Using HSE06 in VASP, we searched for the share of Se replaced by Te giving a band gap of 1.9 eV for Ga2SeS (single layer), to within 0.1 eV. Before these calculations, the crystal structures were relaxed with LDA. The available runs covered 0, 25, 50, 75 and 100 % and no other settings.

A first run at 50 % gave 2.3 eV.

As the value was too high and the direction unclear, we made a second run at 0 %. The result was 3.3 eV.

From a straight line through the last two points, the target lay at about 70 %. The run at 75 %, the nearest setting, gave 2.1 eV.

The last step went the right way but not far enough, so the next run was at 100 %. It gave 1.8 eV.

It was within the tolerance, so the search stopped there.

Interpolated between the runs, 1.9 eV itself corresponded to about 91.7 %.